Which shear strain between [1-100] and [11-20] gives Al4TeSe2S (P3m1) a minimum direct gap of 1.206 eV, within 0.006 eV, is the question here, and calculations with PBEsol+D3 in GPAW 26.7.0 settle it. The crystal structures rest on a relaxation with PBE+D3(BJ), carried out before the present calculations. We restrict the runs to 0, +0.75, +1.5 and +2.25 %, and no intermediate settings are computed.

The first run, at 0 %, gives 1.246 eV.

With the first run at the edge of the range and its value too high, every remaining candidate lies on one side. The search turns to +0.75 % and obtains 1.207 eV.

The value now falls within the tolerance, which ends the search after two runs.